**Pressure required for a target minimum direct gap in AgBr (rock salt)**

For AgBr (rock salt), runs with PBE in GPAW were used to locate the pressure that gives a minimum direct gap of 2.85 eV ± 0.02 eV. Calculations are available only at the following settings: 0, 1.5, 3 and 6 GPa.

The search begins at 0 GPa, where the result is 2.44 eV. A value that is too low at the outermost setting leaves only one direction open. This was the outcome of the first run, and the search continued with 1.5 GPa, which gave 2.55 eV. A straight line through the last two runs reaches the target at about 5.6 GPa. The nearest available setting is 6 GPa, which gives 2.84 eV. This is within the tolerance, and the search ends here.

The table below summarises the runs described above, listed in the sequence in which they were made.

```
pressure (GPa)	minimum direct gap (eV)
0	2.44
1.5	2.55
6	2.84
```